The target is an ionisation energy of 4.008 eV for Ge2SeS (single layer), with a tolerance of 0.030 eV. The setting varied is biaxial strain in its plane. Each run is a PBEsol calculation in GPAW 26.7.0. The choice of setting is limited to -2, -1, 0, +1 and +2 %.

Starting at 0 % gives a value of 4.367 eV.

The value lies above the target. A second point is needed. At +1 %, the result is 4.532 eV.

The next setting comes from a straight line through the last two runs, which gives about -2.2 %. The nearest available choice is -2 %. The run there gives 4.012 eV.

The search ends here, after three runs. The result is within the tolerance.